### Search for a target maximum atomic spin moment among crystals that contain manganese

Among 13 crystals that contain manganese, one is sought whose maximum atomic spin moment equals 4.45 μB within 0.10 μB. Each candidate is calculated in turn with rVV10 in VASP.

Earlier calculations give the mean nearest-neighbour distance of each candidate, as listed in the following table.

| candidate | structure | mean nearest-neighbour distance (Å) |
|---|---|---|
| MnFeH4O4 | P2/m | 1.219 |
| MnPS4 | C2/m | 2.117 |
| MnCoNiPb | F-43m | 2.686 |
| MnCl2 | CdI2 type | 2.555 |
| Mn2PI | P3m1 | 2.419 |
| Mn2PBr | P3m1 | 2.382 |
| Mn2Sb | P4/nmm | 2.599 |
| MnCoNiSn | F-43m | 2.628 |
| Mn3Pt | Cu3Au type | 2.594 |
| VMn | WC type | 2.573 |
| MnCoNi2B2 | Fmm2 | 2.136 |
| MnCoNiGe | F-43m | 2.520 |
| MnCrAl2Cl4O4 | Fmm2 | 2.051 |

Earlier results for crystals that contain manganese indicate that the mean nearest-neighbour distance and the maximum atomic spin moment mostly move in opposite directions. Candidates with a larger mean nearest-neighbour distance are therefore expected to have a smaller maximum atomic spin moment. The search begins with Mn2PI, and the calculation gives 3.63 μB. This is too low, so the next candidate should have a smaller mean nearest-neighbour distance: MnCoNi2B2, with 2.136 Å. It gives 1.99 μB. The calculation for MnCoNi2B2 does not follow the expected trend and takes the result further from the target. This indicates that more than the mean nearest-neighbour distance is involved, and the search carries on. Since the result is below the target, a crystal with a smaller mean nearest-neighbour distance is chosen next. This is MnFeH4O4, whose mean nearest-neighbour distance is 1.219 Å, and its result is 4.50 μB. That result is within the tolerance, so this is the crystal that was sought.